### Selecting a crystal from crystals of space group P-3m1 by its elastic constant C12

The elastic constant C12 of 14 crystals of space group P-3m1 is to be calculated with PBEsol in the unnamed code, one candidate at a time, until one meets 29 GPa within 4 GPa. The mean nearest-neighbour distance of each candidate is known from earlier calculations and is listed in the following table.

| candidate | mean nearest-neighbour distance (Å) |
|---|---|
| Zr2NbC2N | 2.269 |
| BaCd2Sb2 | 2.992 |
| Ca2PbF6 | 2.351 |
| LaSc2N3 | 2.330 |
| NiPdSn2 | 2.612 |
| Ti2VC3 | 2.107 |
| PdPtTe4 | 2.695 |
| HfW2C3 | 2.193 |
| TiAlMoC | 2.261 |
| LaAl2N3 | 2.168 |
| Mg3P2 | 2.579 |
| CuAu5Sn6 | 2.746 |
| Y2InN3 | 2.384 |
| ZnNiGe2 | 2.411 |

Previous results for crystals of space group P-3m1 suggest that their elastic constant C12 mostly falls as the mean nearest-neighbour distance rises, being lower where the mean nearest-neighbour distance is larger. This relation guided which candidates were tried.

For the first candidate, TiAlMoC, the calculation gives 77 GPa.

The result is above the target, so Mg3P2, with a larger mean nearest-neighbour distance of 2.579 Å, is calculated next and gives 55 GPa.

The straight line through the last two points reaches the target at a mean nearest-neighbour distance near 2.955 Å, and BaCd2Sb2, whose mean nearest-neighbour distance of 2.992 Å is closest among those left, yields 27 GPa.

This is the crystal that was sought, and the search ends here.